**Choosing share of Cd replaced by Zn to set the lattice parameter c of Cd2TeSe (P-4m2)**

Question: what share of Cd replaced by Zn gives Cd2TeSe (P-4m2) a lattice parameter c of 6.3974 Å, within 0.0200 Å? The runs below use PBE as implemented in VASP. I can run calculations only at the following settings: 0, 25, 50, 75 and 100 %.

My first run is at 75 %. It gives 6.0470 Å. That is too low, and one run does not show which way to go, so I try 25 %. It gives 6.2740 Å. That moved toward the target without reaching it. The next run is further on, at 0 %, and gives 6.4013 Å. That is within the tolerance, so the search ends here. Exactly 6.3974 Å would lie at roughly 0.8 %, interpolating between runs.